We search for the strain along [1-100] under uniaxial stress that brings the transverse strain of WMoS4 (P-6m2) to 0.38 %. The tolerance is 0.04 %. All runs use PET-MAD-S 1.6+D3(BJ) in UPET 0.3.1. The runs are limited to -2, -1, +1 and +2 %.

The search begins with a run at +2 %, which gives -0.38 %. The current value is too low. The next setting follows from physics, because a crystal that is stretched in one direction usually shrinks across it. We choose +1 %. It yields -0.20 %. A linear estimate from the last two runs points to about -2.2 %. We run at -2 %, the closest setting available. The result is 0.37 %. The tolerance is met, so the search ends. It took three runs in total.